Aim of this experiment: find the biaxial strain in the (0001) plane that brings the volume per atom of SiO2 (P6_222) to 13.47 Å³ (tolerance 0.03 Å³). Method: PBEsol, as implemented in VASP. No settings other than -3, -1.5, 0, +1.5 and +3 % can be used for a run.

Run 1 is made at 0 %. Result: 13.86 Å³.

Known from physics: stretching a crystal usually gives it more volume. With the current value too high, the search moves to -1.5 % and obtains 13.68 Å³.

A straight line through the last two runs reaches the target at about -3.2 %. The nearest available setting is -3 %, which gives 13.49 Å³.

The target is reached within the tolerance after three runs, and the search is complete.